# Finding the share of Sc replaced by Ga that gives ScN (rock salt) the wanted lattice parameter a

So here's the problem: for ScN (rock salt), what share of Sc replaced by Ga gives a lattice parameter a of 4.3774 Å, to within 0.0100 Å? We'll work it out with PBE calculations in Quantum ESPRESSO. The set of possible runs is limited to 0, 25, 50, 75 and 100 %.

At 0 %, the first calculation comes out at 4.5102 Å. So the opening run was at the edge of the range, and it gave too high a value. There is no room to go further out, which means every remaining candidate is on one side. We take 25 % next and get 4.4698 Å.

Using a straight line through the two latest runs, we'd expect the target at about 82 %. We run the nearest setting, 75 %, and get 4.3521 Å. We've bracketed the target between 25 % and 75 %. So we go to 50 %, between the two, and get 4.4166 Å. Between 50 % and 75 % there is no other setting to try, and the target of 4.3774 Å lies between their results. Neither is within the tolerance. The best we have is 75 %, with 4.3521 Å. A straight-line interpolation suggests the target would sit near 65 %.